Target: a pressure of 1.33 GPa for PbTe (rock salt), within 0.20 GPa. Parameter: isotropic strain. Method: r2SCAN in the unnamed plane-wave code. Runs are limited to -2.5, -1.5, -1 and −0.5 %.

The first run, at −0.5 %, gives 0.66 GPa.

Given that the present value is too low and that compressing the lattice raises the pressure, the appropriate next setting is −1 %. It gives 1.36 GPa.

The result is within the tolerance, so no further runs are needed. Total: two runs.

For exactly 1.33 GPa, interpolation between the runs gives a setting of about −0.979 %.